# Adjusting biaxial strain in the (110) plane to reach a chosen strain normal to the plane in ScAlN2 (P4/mmm)

I wanted to find the biaxial strain in the (110) plane at which the strain normal to the plane of ScAlN2 (P4/mmm) reaches -0.645 %, within 0.100 %, using PET-OMat-S calculations in UPET. Only the settings -2, -1, +1 and +2 % are open to me for calculations.

At +2 %, the first result was -1.177 %.

At this point the result is too low. I know that a crystal that is stretched in a plane usually gets thinner across it, so the next setting to try is +1 %. It gave -0.600 %.

The result lies within the tolerance of the target, so no further runs are needed.